**Finding the pressure that gives Mg2GeO4 (spinel) a desired lattice parameter a**

At which pressure does the lattice parameter a of Mg2GeO4 (spinel) come to 8.30 Å, within a tolerance of 0.01 Å? To answer this, a series of rigid-ion Morse calculations was run in LAMMPS. Calculations are available only at 0, 3, 6 and 9 GPa, so the answer can be given only in terms of these settings.

The first run, at 0 GPa, gives 8.34 Å.

The value obtained so far is too high, and since pressure usually shortens the lattice parameters, the next run was placed at 3 GPa, which gave 8.30 Å.

This lies within the tolerance of the target, and the search therefore ends here.